**Selecting among crystals that contain magnesium by band gap**

The search looks among 12 crystals that contain magnesium for one with a band gap of 3.0 eV, within 0.2 eV. Candidates are calculated one by one with PBE0 in VASP. All calculations use crystal structures relaxed previously with PBE.

The mean atomic mass is already known for each candidate:

\begin{tabular}{lr}
\hline
candidate & mean atomic mass (u) \\
\hline
MgSiO3 (R-3) & 20.08 \\
Mg2Pb2TeSe3 (P3m1) & 103.44 \\
Mg2Hf3O8 (P6\_3mc) & 54.77 \\
K2MgCrF6 (I4/mmm) & 26.85 \\
MgZn2CdS4 (Pm) & 49.46 \\
MgAu2SiS4 (Pmn2\_1) & 71.82 \\
Mg2TeS (P-4m2) & 52.07 \\
Mg3CdTe3S (Pmm2) & 75.02 \\
Mg2Hg2TeSe3 (P3m1) & 101.79 \\
Mg6AlB3S12 (Pm) & 26.82 \\
Mg3AlBS6 (Pmn2\_1) & 27.55 \\
MgSe (zinc blende) & 51.64 \\
\hline
\end{tabular}

The choice among crystals that contain magnesium is guided by earlier results. Within crystals that contain magnesium, a higher mean atomic mass mostly comes with a smaller band gap. The search starts with Mg2Pb2TeSe3, which gives 2.7 eV. Too low, so the search moves to a lower mean atomic mass. Mg2Hg2TeSe3, with 101.79 u, gives 1.4 eV. Contrary to the rule, Mg2Hg2TeSe3 leads away from the target. The mean atomic mass alone does not decide the outcome, and the search continues. With the value too low, the next candidate is Mg3CdTe3S, with a lower mean atomic mass (75.02 u). It yields 2.9 eV. The search ends with this crystal, which meets the target of 3.0 eV after three runs.